A search among bismuth-doped crystals for a given substitution energy

Which of 12 bismuth-doped crystals has a substitution energy of 2.011 eV, within 0.200 eV? To find out, we calculate the substitution energy of one candidate after another with MACE-MPA-0 in MACE 0.3.16. Earlier calculations provide the change in volume per atom for every candidate, as summarised below.

```json
[
  {"candidate": "SiSn", "crystal structure": "R3m", "defect": "Bi-doped, cell of 32 atoms", "change in volume (%)": 0.56},
  {"candidate": "Si3Ge5Sn2", "crystal structure": "R3m", "defect": "Bi-doped, cell of 30 atoms", "change in volume (%)": 0.64},
  {"candidate": "Si3Ge2", "crystal structure": "R-3m", "defect": "Bi-doped, cell of 30 atoms", "change in volume (%)": 2.29},
  {"candidate": "ZnSnAs2", "crystal structure": "I-42d", "defect": "Bi-doped, cell of 32 atoms", "change in volume (%)": 0.97},
  {"candidate": "Zn2SeS", "crystal structure": "P-4m2", "defect": "Bi-doped, −0.8% biaxial strain in the (001) plane, cell of 32 atoms", "change in volume (%)": 1.57},
  {"candidate": "Sn2TeS3", "crystal structure": "R-3m", "defect": "Bi-doped, cell of 24 atoms", "change in volume (%)": 0.10},
  {"candidate": "SiGe", "crystal structure": "Cm", "defect": "Bi-doped, cell of 36 atoms", "change in volume (%)": 1.81},
  {"candidate": "ZrHf3O8", "crystal structure": "I-42m", "defect": "Bi-doped, cell of 24 atoms", "change in volume (%)": 5.91},
  {"candidate": "AlB2Sb2As", "crystal structure": "P3m1", "defect": "Bi-doped, cell of 24 atoms", "change in volume (%)": 0.63},
  {"candidate": "Au5Sn", "crystal structure": "R32", "defect": "Bi-doped, cell of 24 atoms", "change in volume (%)": 1.37},
  {"candidate": "Al2CdS4", "crystal structure": "spinel", "defect": "Bi-doped, cell of 28 atoms", "change in volume (%)": 2.86},
  {"candidate": "SrSiO3", "crystal structure": "cubic perovskite", "defect": "Bi-doped, cell of 40 atoms", "change in volume (%)": 17.39}
]
```

Earlier results for bismuth-doped crystals show that those with a larger change in volume per atom mostly have a higher substitution energy. This guides the choice of the next candidate. Starting with Bi-doped Si3Ge5Sn2, we obtain a substitution energy of 0.567 eV. To bring the value up, we go to a larger change in volume per atom. The candidate Bi-doped Al2CdS4, at 2.86 %, gives 2.125 eV. The search is complete after two runs, with this crystal as the result.